A set Young's modulus sought among crystals with the cubic perovskite structure

Of 11 crystals with the cubic perovskite structure, one was sought with a Young's modulus of 337 GPa, within 8 GPa. The Young's modulus was calculated candidate by candidate, using PET-MAD-S 1.6 in UPET 0.3.1.

Known from previous calculations, the mean nearest-neighbour distance of the candidates was as follows.

```
candidate  mean nearest-neighbour distance (Å)
NaMoSe3                                 2.7003
SrGeO3                                  2.0609
CsSrF3                                  2.5789
AgWO3                                   2.1067
NaMoS3                                  2.5676
KGeI3                                   3.1912
MgSnO3                                  2.1547
SrZrO3                                  2.2433
NaMoO3                                  2.0923
GeSnO3                                  2.1738
CsPbF3                                  2.6153
```

For crystals with the cubic perovskite structure, earlier results showed mean nearest-neighbour distance and Young's modulus moving in opposite directions: where the mean nearest-neighbour distance was larger, the Young's modulus was mostly lower. The candidates were chosen accordingly.

Started with NaMoO3, which gave 239 GPa. To bring the value up toward the target, a smaller mean nearest-neighbour distance was tried: SrGeO3, at 2.0609 Å, which gave 334 GPa. Its result lay within the tolerance, so this was the crystal looked for. The search ended after two runs.